Cd2SeS (P3m1): band gap against share of Se replaced by Te

For Cd2SeS (P3m1), the band gap depends on the share of Se replaced by Te. Using HSE06 in VASP 6.6.1, we search for the share of Se replaced by Te that gives 1.66 eV, within 0.04 eV. Before the calculations, each structure was relaxed using PBE. Consider only 0, 33.3, 66.7 and 100 %, since runs at any other setting are not possible here.

The run at 100 % returns 0.87 eV. At the outermost setting the value is too low. The remaining candidates all lie on one side, and the next is 33.3 %. This run gives 1.43 eV. From the last two runs, a linear estimate gives 6 %. The run at the nearest setting, 0 %, yields 1.66 eV. The tolerance is satisfied, and the search is complete.